The task is to find the pressure at which the lattice parameter a of HfNb4N5 (I4/mmm) reaches 3.1128 Å, to within 0.0020 Å. Calculations with PBE in VASP are used to answer it. Runs are limited to 0, 3, 6 and 12 GPa, and no intermediate settings are available.

The initial run was made at 0 GPa and gave 3.1229 Å. It is known that pressure usually shortens the lattice parameters. As the present value is too high, the next run uses 6 GPa, which returns 3.1044 Å. On a linear estimate the target lies at roughly 3.3 GPa, so the next run was at 3 GPa. It gives 3.1134 Å. This meets the target of 3.1128 Å within tolerance. The search is complete after three runs.

For reference, all runs are tabulated below in chronological order.

```
pressure (GPa)   a (Å)
0               3.1229
6               3.1044
3               3.1134
```